## Pressure and the lattice parameter a of CuSn (NiAs type)

The pressure required for CuSn (NiAs type) to have a lattice parameter a of 4.0697 Å, within a tolerance of 0.0070 Å, is found through a series of SevenNet-0 calculations in SevenNet 0.13.0. Calculations are available only at the settings 0, 3, 6 and 9 GPa.

At 0 GPa, the initial run gives 4.2020 Å. The value obtained so far is too high. Since pressure usually shortens the lattice parameters, the next run uses 3 GPa, which gives 4.1488 Å.

The value moved toward the target without reaching it, and the search continues further at 6 GPa, which gives 4.1021 Å. A linear estimate from the last two results places the target near 8.1 GPa. The closest setting available, 9 GPa, yields 4.0659 Å. This is within the tolerance, and the search ends after four runs.